## A search among crystals of space group P4mm for a prescribed density

Objective: one of 12 crystals of space group P4mm with a density of 5.82 g/cm³, to within 0.20 g/cm³. Method: r2SCAN in the unnamed plane-wave code, one candidate per run. The mean atomic mass of each candidate is known beforehand and listed below.

| candidate | mean atomic mass (u) |
|---|---|
| TaW2Mo | 161.1 |
| HfTiCN | 63.1 |
| Ba2HfTiO6 | 59.7 |
| Mg2ZnCdO4 | 36.3 |
| ZrTi2TaN4 | 53.0 |
| TaWSi2Ge2 | 94.4 |
| Al3CoNiRu | 49.9 |
| Zr2Ge2SeO | 70.4 |
| ScHf3Al12 | 56.5 |
| Cr3MoO12 | 27.7 |
| NbCuRhRu | 90.1 |
| Nb2V2CN3 | 42.7 |

For crystals of space group P4mm, a higher density is mostly found together with a higher mean atomic mass, according to earlier results. Candidates are chosen accordingly.

Starting with ZrTi2TaN4, the density is 8.38 g/cm³.

The next candidate, Cr3MoO12, has a lower mean atomic mass of 27.7 u, chosen because the last result was too high. Its result is 3.34 g/cm³.

Assuming a straight line through the last two results, the target lies at a mean atomic mass of about 40.1 u. Nb2V2CN3 (42.7 u) is closest and yields 7.14 g/cm³.

The last two points, taken as linear, give a mean atomic mass of about 37.5 u for the target. The nearest remaining candidate, Mg2ZnCdO4 with 36.3 u, gives 5.71 g/cm³.

The crystal therefore matches the target of 5.82 g/cm³ within tolerance, after four runs.